## Target volume per atom of BaCu (P6_3/mmc): search over the biaxial strain in the (11-20) plane

At which biaxial strain in the (11-20) plane does BaCu (P6_3/mmc) reach a volume per atom of 36.73 Å³, within 0.09 Å³? This is answered with PET-MAD-S 1.6 calculations in UPET. Only the settings 0, +1.2, +2.4 and +3.6 % are available for calculation.

The search starts at +2.4 %, which gives 36.05 Å³.

The search has so far given a value that is too low. We used the fact that stretching a crystal usually gives it more volume to choose the next setting. That setting is +3.6 %. The result is 36.69 Å³. The target is met within the tolerance. The search ends with this run.